### The band gap of crystals that contain aluminium: locating a target value

The task is to find, among 14 crystals that contain aluminium, a crystal whose band gap is 1.5 eV. A deviation of 0.1 eV is allowed. The calculations use WC in SIESTA, one crystal after another. Structure relaxation was done earlier, with r2SCAN. Each candidate comes with a known mean atomic mass, shown in the table.

```
candidate	mean atomic mass (u)
TiAl2W5 (P-4m2)	127.6
AlRuBi2O6 (R-3)	64.2
NbAlPb2O6 (Pmm2)	63.0
TiAlNi4 (F-43m)	51.6
Sr2NbAlO6 (P4/mmm)	39.1
Al5W (P6_322)	53.1
Al2In4As3N3 (P3m1)	65.0
TaAlSiC (R3m)	62.0
Y2AlIn3N6 (Cm)	52.8
Al3Ga3AsP5 (P3m1)	43.3
V4AlGaBi2O16 (P1)	40.6
ScAlN2 (C2/m)	25.0
AlGaCu2O4 (Imm2)	36.0
Al5Ga3As8 (Cm)	59.0
```

To choose, we look at earlier results for crystals that contain aluminium. There, a smaller band gap mostly goes with a higher mean atomic mass.

The search begins with TiAl2W5, which gives 0.0 eV.

The value is below the target. The next candidate should have a lower mean atomic mass. We take Al2In4As3N3, whose mean atomic mass is 65.0 u. The result is 0.0 eV.

The value falls short of the target. Next is AlGaCu2O4, with a lower mean atomic mass, namely 36.0 u. The calculation gives 1.5 eV.

This crystal is the one we were looking for.